The aim was to find the pressure at which the c-axis Drude plasma energy of TaNi2 (I4/mmm) reached 3.915 eV, within 0.006 eV. This was determined by calculations with PBE in VASP. At no setting other than 0, 3, 6 and 9 GPa was a run possible.

The search began at 0 GPa, where the calculation gave 3.838 eV. The first run, at an extreme setting, had fallen short of the target. With only one direction open, 3 GPa came next. Its result was 3.876 eV. A linear estimate from the last two runs gave about 6.1 GPa, and the calculation was therefore made at 6 GPa, the nearest setting, yielding 3.903 eV. The last step had gone the right way but not far enough, so the next run was made further on, at 9 GPa. It gave 3.933 eV. The results for the neighbouring settings 6 GPa and 9 GPa lay on either side of 3.915 eV, and both were outside the tolerance. The closest was 3.903 eV, obtained with 6 GPa. Interpolating linearly between the two results gave about 7.2 GPa for the target.